Suppose we want the mean nearest-neighbour distance of WMoN2 (P-3m1) to be 2.1715 Å, give or take 0.0010 Å. What strain along [0001] under uniaxial stress is needed? Calculations with PBE, using CP2K, will tell us. We are limited to a fixed set of settings here, namely -3.6, -2.4, -1.2 and 0 %, so no other values can be chosen.

A first run at 0 % returns 2.1781 Å.
So far the value is too high. Since stretching a crystal usually moves its atoms apart, the next setting to try is -1.2 %, which gives 2.1714 Å.
That falls within the tolerance, and the search is complete.
An interpolation between the runs suggests that exactly 2.1715 Å lies at about -1.18 %.